Problem: which of 13 crystals that contain selenium has a density of 4.73 g/cm³ within 0.09 g/cm³? The density is calculated one candidate at a time with optB88-vdW in SIESTA 5.4.2.

Known mean atomic mass of the candidates:

| candidate | mean atomic mass (u) |
|---|---|
| Pb2SeSO6 (Pm) | 62 |
| GaInTeSe2 (Cm) | 94 |
| GeSb2Se4 (R3m) | 90 |
| SnSeS (P2/m) | 77 |
| ZnPb2Se3 (I4/mmm) | 119 |
| GaSbTeSe2 (Cm) | 95 |
| ScSbTe2Se (R3m) | 100 |
| VCu3Se3S (R3m) | 64 |
| GaSe (R3m) | 74 |
| CrSe2 (P-3m1) | 70 |
| Bi2TeSeS (Pm) | 131 |
| VCrSe2S2 (P3m1) | 54 |
| GaInTeSe (R3m) | 98 |

Among crystals that contain selenium, a higher mean atomic mass has in earlier results mostly gone with a higher density. The choice of candidates follows this rule.

Bi2TeSeS is calculated first. Its density is 7.15 g/cm³. Since the value lies above the target, VCu3Se3S is chosen for its lower mean atomic mass of 64 u. It yields 4.96 g/cm³. From a straight line through the two latest results, the mean atomic mass sought is about 57 u, so VCrSe2S2, whose mean atomic mass of 54 u is nearest among those remaining, is calculated next. It gives 4.78 g/cm³. This crystal is the one sought, and the search ends after three runs.